Here's a search for the biaxial strain in the (10-10) plane at which Cs2CdSe2O6 (R-3m) has a mean nearest-neighbour distance of 2.005 Å (tolerance 0.001 Å). All runs are LDA, done in VASP 6.6.1. For reference, the setup only allows runs at -1.5, -0.75, 0, +0.75 and +1.5 %.

First run: 0 %, giving 2.013 Å. As the value is too high and stretching a crystal usually moves its atoms apart, the search shifts to -0.75 %. That run gave 2.005 Å. This one is inside the tolerance, which ends the search.